Which of 13 point defects in crystals that contain gallium has a change in volume per atom of −0.9 %, within 0.2 %, is determined by calculating the change in volume per atom for one candidate at a time with PBEsol in GPAW 26.7.0.

The table below lists the distance to the site's neighbours of each candidate, taken from earlier calculations.

\begin{tabular}{lrrr}
\hline
candidate & crystal structure & defect & mean distance to neighbours (Å) \\
\hline
AlGaIn2As4 & I-4 & Be-doped, cell of 32 atoms & 2.28 \\
Al4GaSb2As3 & Imm2 & Pb-doped, cell of 30 atoms & 2.81 \\
LiGa2Ir & I4/mmm & 12.5\% Pd, +1.5\% biaxial strain in the (001) plane & 2.81 \\
MnGaCo2 & Heusler & Cu-doped, cell of 32 atoms & 2.45 \\
Ga4Sb3As & I-42m & Se-doped, cell of 32 atoms & 2.59 \\
AlGa3In2As6 & P3m1 & 11.1\% Si & 2.42 \\
GaInSbAs & Pm & 25\% S & 2.54 \\
MgGa3 & P6\_3/mmc & Pb-doped, cell of 24 atoms & 3.11 \\
Al2Ga2InAs5 & R3m & 6.67\% Ge & 2.46 \\
GaIn3SbAs3 & Pmm2 & 8.33\% Te, +1\% biaxial strain in the (001) plane & 2.83 \\
AgGaS2 & I-42d & 12.5\% Pt & 2.37 \\
Ga8SbAs7 & R3m & Pb-doped, cell of 48 atoms & 2.72 \\
AlGa2As3 & Imm2 & Hg-doped, cell of 30 atoms & 2.59 \\
\hline
\end{tabular}

Among point defects in crystals that contain gallium, a larger distance to the site's neighbours has mostly gone with a larger change in volume per atom in earlier results. The choice of candidate is guided by this.

The search starts with Se-doped Ga4Sb3As, which gives 1.3 %. A smaller distance to the site's neighbours is sought because the last value is too high. The candidate Be-doped AlGaIn2As4 (2.28 Å) is taken and gives −1.9 %. A linear estimate from the last two results places the target at a distance to the site's neighbours near 2.38 Å. The closest remaining candidate is AgGaS2 with 12.5% Pt, at 2.37 Å, which yields −1.0 %. This is the crystal that was looked for. The search is concluded after three runs.